## Pressure required for a given volume per atom of Ni2Ge (P6_3/mmc)

This section determines the pressure for which the volume per atom of Ni2Ge (P6_3/mmc) is 11.147 Å³ within 0.050 Å³. All runs use PET-OMAD-S in UPET 0.3.1. Runs are available at 0, 5, 10, 15 and 20 GPa and at no intermediate or further settings.

A first run at 0 GPa results in 11.412 Å³.

Because pressure lowers the volume per atom, a value that is too high indicates which side to search. The next setting was 5 GPa, and the result was 11.123 Å³.

This meets the target within the tolerance. The search stops here, with two runs made in total.